The question is which biaxial strain in the (001) plane gives ScPb2SbO6 (Fm-3m) a minimum direct gap of 2.151 eV, to within 0.040 eV. I answered it with PBEsol calculations in Quantum ESPRESSO. Runs are only available at 0, +1.5, +3 and +4.5 %.

Starting at +4.5 %: 2.084 eV. +3 % comes next, because the first run sat at the limit of the settings and fell short, leaving only one side. It gives 2.269 eV. There is no setting that hits 2.151 eV. It falls between the results of the adjacent settings +3 % and +4.5 %, both outside the tolerance. Closest: +4.5 %, with 2.084 eV. By linear interpolation the target corresponds to about +4.0 %.